Our goal is to find, among 10 crystals that contain germanium, a crystal with a minimum direct gap of 0.742 eV, to within 0.050 eV. The minimum direct gap is calculated with HSE06 in the unnamed plane-wave code, one candidate at a time. One thing to keep in mind is that the structures were relaxed with r2SCAN+rVV10 before these calculations were done.

Here is the mean atomic mass of each candidate, known before the search starts.

| candidate | mean atomic mass (u) |
|---|---|
| ScGe2SbS5 (P3m1) | 52 |
| GeBi2Se4 (R3m) | 115 |
| GeBiSbTe4 (R3m) | 131 |
| Sc2GeSe4 (R3m) | 68 |
| Ga2GeSb2Se7 (P3m1) | 84 |
| Ga2GeSb2S7 (P3m1) | 57 |
| ZnGe2H6 (P2_1/c) | 24 |
| Ge2As2Te5 (P-3m1) | 104 |
| HgGeS (P3m1) | 102 |
| GeSb2Te4 (R3m) | 118 |

To choose the next candidate, we lean on earlier results for crystals that contain germanium, which show that those with a higher mean atomic mass mostly have a smaller minimum direct gap. Starting with Ga2GeSb2S7, the minimum direct gap is 1.115 eV. The result exceeds the target. The next choice, Sc2GeSe4, has a higher mean atomic mass of 68 u and gives 1.366 eV. Sc2GeSe4 doesn't follow the rule of thumb, since its result lies further from the target. So there is more to it than the mean atomic mass. As the result exceeds the target, the next candidate should have a higher mean atomic mass. Ga2GeSb2Se7, with 84 u, yields 0.767 eV. So this crystal is the one we wanted, and we are done.